Target: a Debye temperature of 197.54 K, within 5.00 K, among 11 crystals that contain magnesium. Candidates were calculated one by one with PET-OMAD-S+D3(BJ) in UPET. The candidates with their known mean atomic mass:

| candidate | mean atomic mass (u) |
|---|---|
| Mg3ZnCd4S8 (Pm) | 53 |
| Mg3Zn4CdS8 (Pm) | 44 |
| Mg2AlAgS4 (I-42m) | 39 |
| MgZn5Se6 (Pmm2) | 69 |
| MgCdHgS3 (P3m1) | 72 |
| CaMgAlAgS4 (I-4) | 41 |
| CaMgPb2P4 (I-4) | 75 |
| Mg4AsBr3Cl2 (P-62m) | 48 |
| MgZnCd2Se4 (Amm2) | 79 |
| Mg5Te3Se2 (I-4m2) | 66 |
| MgZn5Al4N8 (C2) | 32 |

Going by earlier results for crystals that contain magnesium, candidates with a higher mean atomic mass should mostly have a lower Debye temperature, so the choice is made on that basis. Starting with Mg3Zn4CdS8, we obtain 302.63 K. That is too high, so next is a crystal with a higher mean atomic mass: MgZn5Se6, at 69 u. It gives 259.96 K. Above the target, hence a higher mean atomic mass: MgZnCd2Se4, with 79 u, gives 202.45 K. This is the crystal sought, so the search ends here.